Finding the biaxial strain in its plane that gives MnCdCl4 (single layer) the wanted band gap

I want to know at which biaxial strain in its plane the band gap of MnCdCl4 (single layer) comes to 4.554 eV, within 0.007 eV. To find out, I run HSE06 calculations in VASP 6.6.1. The geometries were fixed in advance by a relaxation with PBEsol, and these calculations used them as they were. The settings at which I am able to carry out runs are 0, +1.2, +2.4 and +3.6 %.

A run at 0 % comes first, and it yields 4.701 eV. My first run used a setting at the end of the range, and its value came out too high. Only settings on one side remain, so I try +2.4 % next, which gives 4.602 eV. Fitting a straight line through the two latest runs, I estimate +3.6 %. At +3.6 %, the closest setting available, the value is 4.554 eV. This is within the tolerance, so the search ends here.